### The biaxial strain in the (010) plane that gives Sb3O7F (Cmmm) a chosen density

The aim is to find the biaxial strain in the (010) plane at which the density of Sb3O7F (Cmmm) reaches 5.830 g/cm³, within 0.010 g/cm³. Calculations with PET-OMat-S in UPET 0.3.1 answer this. Only the settings -1, 0, +1 and +2 % were available for the runs.

Run one is at 0 %, with a result of 6.023 g/cm³. The value obtained so far is too high. Since stretching a crystal usually lowers its density, the search moves to +1 %. This run gives 5.925 g/cm³. By a linear estimate, the target lies at roughly +2.0 %. The run is made at +2 %, the nearest available setting. It returns 5.829 g/cm³. This value meets the target of 5.830 g/cm³ within the tolerance. The search is complete.